Bi2Sb2Se3S3 (R3m): setting the lattice parameter b by share of Se replaced by Te

For Bi2Sb2Se3S3 (R3m), the question is which share of Se replaced by Te gives a lattice parameter b of 4.115 Å, to within 0.006 Å. It is answered with PBE+D3(BJ) calculations in VASP 6.6.1. The available settings are limited to 0, 16.7, 50, 83.3 and 100 %.

The first run, at 0 %, gives 4.013 Å. Because the opening run sat at an extreme of the range and fell short, the search can move in one direction only. 16.7 % is next and yields 4.034 Å. By a linear estimate the target lies at about 81 %. The nearest setting is 83.3 %, and it returns 4.117 Å. This is within the tolerance, so the search ends.